## A target density of states near the Fermi level among crystals of space group F-43m that contain tungsten

We search 10 crystals of space group F-43m that contain tungsten for a density of states near the Fermi level of 1.57 states/eV per atom within 0.04 states/eV per atom, calculating each candidate separately with PBE in FLEUR. Before these calculations, we relax all crystal structures with PBEsol.

We already know the mean atomic mass of every candidate, as the following table shows.

```
candidate  mean atomic mass (u)
TiNiRuW                      98
TiNiCuW                      88
TaNbRuW                     140
NbCo4W                       85
TaRuWMo                     140
TiTaRuW                     128
TaW2Mo                      161
TaNbW2                      160
TaVRuW                      129
TiNiWMo                      97
```

For crystals of space group F-43m that contain tungsten, earlier results link a higher mean atomic mass to a lower density of states near the Fermi level in most cases, and the choice of the next candidate follows this trend.

First, we calculate TaRuWMo and obtain 0.76 states/eV per atom. To raise the value, the next candidate is NbCo4W, with a lower mean atomic mass of 85 u. It gives 1.65 states/eV per atom. A linear estimate through the last two results gives a mean atomic mass of about 90 u for the target. TiNiCuW, at 88 u, comes closest among those left and yields 1.38 states/eV per atom. After three runs, the search stops with no crystal found. The results and the search rule place the mean atomic mass of the wanted crystal between 85 u and 88 u. No untried candidate lies in this interval. The nearest value comes from NbCo4W, with 1.65 states/eV per atom.